## A target Fermi velocity among crystals of three elements

Which of the 9 crystals of three elements has a Fermi velocity of 6.859 ×10⁵ m/s, within 0.200 ×10⁵ m/s, is found by calculating candidates in turn with PBEsol+D3(BJ) in GPAW. Known in advance for every candidate: the mean atomic mass.

\begin{tabular}{lrr}
\hline
candidate & structure & mean atomic mass (u) \\
\hline
Li2GaAu & F-43m & 70.14 \\
Li2AuSn & F-43m & 82.39 \\
ZnSiN2 & P-6m2 & 30.37 \\
CdAg2Au & P-3m1 & 131.28 \\
SrAgO2 & P4/mmm & 56.87 \\
Ag2AuSn & P-3m1 & 132.85 \\
Cu2PI & P3m1 & 71.24 \\
InAuSb2 & P-4m2 & 138.83 \\
InCu2Au & F-43m & 109.72 \\
\hline
\end{tabular}

The choice is guided by earlier results for crystals of three elements: in these, a higher mean atomic mass mostly comes with a higher Fermi velocity.

First candidate: InCu2Au, with 13.011 ×10⁵ m/s. Too high, so a lower mean atomic mass is chosen: SrAgO2, at 56.87 u. Result: 8.286 ×10⁵ m/s. The linear estimate from the last two results is a mean atomic mass of about 40.91 u. The closest remaining candidate is ZnSiN2, at 30.37 u, which gives 5.330 ×10⁵ m/s. The search ends without a match. From the results so far and the rule that guided the search, the wanted crystal should have a mean atomic mass between 30.37 u and 56.87 u, but none of the untried candidates falls in that interval. The closest result was that of SrAgO2, at 8.286 ×10⁵ m/s.